The band gap of 11 crystals of two elements is calculated one by one with PBEsol0 (PySCF) until one reaches 2.63 eV within 0.20 eV. Before the runs, all structures had been relaxed with PBEsol.

Candidates with their known mean atomic mass:

```json
[
  {"candidate": "InSb (zinc blende)", "mean atomic mass (u)": 118.29},
  {"candidate": "ZnTe (zinc blende)", "mean atomic mass (u)": 96.49},
  {"candidate": "HfO2 (I4_1/amd)", "mean atomic mass (u)": 70.16},
  {"candidate": "InP (zinc blende)", "mean atomic mass (u)": 72.90},
  {"candidate": "SiC (wurtzite)", "mean atomic mass (u)": 20.05},
  {"candidate": "LiCl (rock salt)", "mean atomic mass (u)": 21.20},
  {"candidate": "PbTe (P6_3/mmc)", "mean atomic mass (u)": 167.40},
  {"candidate": "AlN (wurtzite)", "mean atomic mass (u)": 20.49},
  {"candidate": "LiH (rock salt)", "mean atomic mass (u)": 3.97},
  {"candidate": "ZnO (zinc blende)", "mean atomic mass (u)": 40.69},
  {"candidate": "TiO2 (I4_1/amd)", "mean atomic mass (u)": 26.62}
]
```

Previous results for crystals of two elements: higher mean atomic mass, mostly smaller band gap. Used to order the candidates.

1. Run 1, SiC: band gap 3.86 eV.
2. Too high, so the search moves to a higher mean atomic mass. ZnO, with 40.69 u, gives 2.55 eV.

This is the crystal sought. Search closed.